Here the goal is a density of states near the Fermi level of 0.8 states/eV per atom, to within 0.1 states/eV per atom, and the candidates are 12 crystals that contain barium. Using r2SCAN+rVV10 in the unnamed plane-wave code, we calculate them one at a time. The table below collects the volume per atom of each candidate, taken from earlier calculations.

| candidate | structure | volume per atom (Å³) |
|---|---|---|
| Ba3Ni | Cmmm | 47.55 |
| Ba2CuO3 | Immm | 16.78 |
| Ba3Cu | Cmmm | 51.99 |
| Ba2VInO6 | P4/mmm | 13.48 |
| Ba2TaBiO6 | P4/mmm | 15.66 |
| BaMg4Si3 | P4/mmm | 22.65 |
| Ba2TaRuO6 | Fm-3m | 13.20 |
| BaSrSi4 | P-3m1 | 24.19 |
| BaFe2As2 | I4/mmm | 19.19 |
| Ba2N | R-3m | 34.69 |
| BaEuSi4 | P-3m1 | 22.95 |
| BaCaSi4 | P-3m1 | 23.07 |

Past results for crystals that contain barium point the way, since a larger volume per atom in these crystals has mostly come with a higher density of states near the Fermi level.

1. Ba2VInO6 goes first, and its density of states near the Fermi level comes out at 0.1 states/eV per atom.
2. The value lies below the target. A crystal with a larger volume per atom should help, so Ba2N (34.69 Å³) is next, giving 0.5 states/eV per atom.
3. A straight line through the last two results puts the target at a volume per atom of about 50.60 Å³. Of the crystals left, Ba3Cu comes closest, at 51.99 Å³, and it gives 1.4 states/eV per atom.
4. That is too high, so the next pick has a smaller volume per atom: Ba3Ni, at 47.55 Å³. It gives 0.7 states/eV per atom.

With this result, the search is over: this is the crystal we wanted, found after four runs.